At which pressure the lattice parameter c of TiW2MoSe8 (Pmm2) reaches 5.7932 Å, within 0.0020 Å, is determined below by a series of r2SCAN+D3(BJ) calculations in VASP 6.6.1. The available runs are restricted to the settings 0, 0.5, 1 and 1.5 GPa.

The first run, at 0.5 GPa, gives 5.8027 Å. It is known that pressure usually shortens the lattice parameters. With the present value too high, the appropriate next setting is 1.5 GPa, and it gives 5.7836 Å. From the last two runs, a linear estimate puts the target at approximately 1.00 GPa. The next run is therefore at 1 GPa, the nearest setting available, and gives 5.7934 Å. This lies within the tolerance, and the search is complete after three runs.